Selecting from crystals that contain nickel by formation energy

Among 14 crystals that contain nickel, the search looks for a formation energy of −0.2185 eV/atom, within 0.0200 eV/atom. Each candidate receives its own calculation with r2SCAN+rVV10 in the unnamed plane-wave code.

Earlier calculations give the mean nearest-neighbour distance of each candidate, as the following table lists.

```
candidate	structure	mean nearest-neighbour distance (Å)
Ni3IrSi4	R3	2.3567
In3Ni2Cu	Cmmm	2.6040
Al3Ni4Ge	Im-3m	2.4780
NbNiGe	P6_3mc	2.4640
Ni2SiGe	P2_1/m	2.2864
InNi3	I4/mmm	2.5720
InNi4Ge3	Im-3m	2.5739
NiRu5	P-6m2	2.5814
NiPdSn	I4/mmm	2.6543
NiW2	fluorite	2.4778
CoNi2Si6	Immm	2.2975
Ni2Si	P-62m	2.3159
NiRuSiGe	Pm	2.3514
CaNiO2	Cmcm	1.9916
```

In earlier results for crystals that contain nickel, the formation energy is mostly higher when the mean nearest-neighbour distance is larger. The candidates are chosen with this in mind.

The first result, for InNi4Ge3, is 0.0120 eV/atom.

Too high. A candidate with a smaller mean nearest-neighbour distance follows, namely Al3Ni4Ge at 2.4780 Å, and yields −0.5262 eV/atom.

A linear estimate from the last two results places the target near a mean nearest-neighbour distance of 2.5328 Å. The closest candidate left is InNi3, at 2.5720 Å, which yields −0.0316 eV/atom.

After three runs, the search stops with no crystal found. The results and the guiding rule give the wanted crystal a mean nearest-neighbour distance between 2.4780 Å and 2.5720 Å, yet none of the untried candidates lies there. InNi3 comes closest, with −0.0316 eV/atom.